This example shows how to search for the biaxial strain in the (001) plane that brings the strain normal to the plane of LiCo3O6 (C2/m) to -1.6 %, within 0.2 %. Each run is a PBEsol calculation in VASP. We are limited to a fixed set of settings here, namely -2, -1, +1 and +2 %, so no other values can be chosen.

A first run at -2 % returns 1.5 %. With the value currently too high, we can use the fact that a crystal that is stretched in a plane usually gets thinner across it. This points us to +1 %, which gives -0.7 %. Using a linear estimate based on the last two runs, the target should lie at about +2.2 %. We try +2 %, the nearest available setting, which gives -1.5 %. This lies within the tolerance, so the search is finished after three runs.